We ask which of 17 sheets that contain bismuth has an ionisation energy of 6.0 eV, within 0.1 eV, and calculate the ionisation energy one candidate at a time with LDA in CP2K. Each candidate already has a calculated band gap, shown in the table.

| candidate | form | band gap (eV) |
|---|---|---|
| BiAs3Te4Se2 | single layer | 0.7 |
| Bi2Te3 | turned 180°, Te over Te | 0.7 |
| BiSbBr6 | single layer | 2.6 |
| BiSbTe3 | 3 layers | 0.3 |
| BiSbSeS2 | single layer | 0.6 |
| Bi2PICl2 | single layer | 1.1 |
| YBiI6 | single layer | 3.0 |
| Ge2Bi2S5 | single layer | 0.6 |
| ScBiTe2Se | single layer | 0.7 |
| BiSbN2F2 | single layer | 1.7 |
| Bi4Te3S3 | 2 layers | 0.3 |
| Bi2TeSe2 | 3 layers | 0.5 |
| Bi2Se2S | single layer | 0.9 |
| SnBi2Te4 | single layer | 0.7 |
| MnBiSbTe4 | single layer | 0.5 |
| BiSbCl6 | single layer | 2.7 |
| MnBi2Te2Se2 | single layer | 0.5 |

Earlier results for sheets that contain bismuth show that those with a larger band gap mostly have a higher ionisation energy. This guides the choice of candidates.

BiSbSeS2 comes first and gives 5.8 eV. Too low. The next candidate, Bi2Se2S, has a larger band gap (0.9 eV) and yields 6.0 eV. That matches the target of 6.0 eV, and the search stops after two runs.